Search over the biaxial strain in the (100) plane for a target density in AlGa4N5 (I-4m2)

We determine the biaxial strain in the (100) plane at which the density of AlGa4N5 (I-4m2) reaches 5.468 g/cm³ within 0.010 g/cm³, using PBEsol calculations in SIESTA 5.4.2. Calculations are available only at the following settings: -1.5, -0.75, 0, +0.75 and +1.5 %.

Starting at +1.5 %, the calculation returns 5.402 g/cm³. The result so far is too low. Given that stretching a crystal usually lowers its density, 0 % is chosen next and yields 5.521 g/cm³. A linear fit to the two most recent results places the target near +0.67 %. At +0.75 %, the nearest setting available, the result is 5.462 g/cm³. This agrees with the target within the tolerance. The search ends after three runs.